At which pressure does the lattice parameter a of Si3GeC2 (C222) come to 4.71 Å? The answer is found by calculations with r2SCAN in VASP. A deviation of up to 0.01 Å is accepted. The available settings are limited to 0, 3, 6 and 9 GPa.

The search starts at 9 GPa. The result is 4.65 Å. The value so far is too low. Since pressure usually shortens the lattice parameters, the next setting is taken from the side this points to. That setting is 6 GPa. It gives 4.67 Å. A straight line through the last two runs reaches the target at about 0.0 GPa. The nearest available setting is 0 GPa. The run at 0 GPa gives 4.74 Å. A linear estimate from the last two runs puts the target near 2.6 GPa. The closest setting that can be used is 3 GPa. It gives 4.70 Å. This value lies within the tolerance. The search is complete after four runs.